Calculations with PET-OMAD-S in UPET were used to find the pressure that brings the density of SiGe (P3m1) to 4.018 g/cm³ within 0.010 g/cm³. Calculations are available only at 0, 1.5, 3, 4.5 and 6 GPa.

A first run was made at 0 GPa. It gives 3.944 g/cm³. The result is too low. The side of the next step is fixed by the fact that pressure raises the density, and the run at 1.5 GPa gave 4.019 g/cm³. With this result inside the tolerance, the search is complete. It required two runs. An interpolation between the runs gives about 1.48 GPa as the setting for exactly 4.018 g/cm³.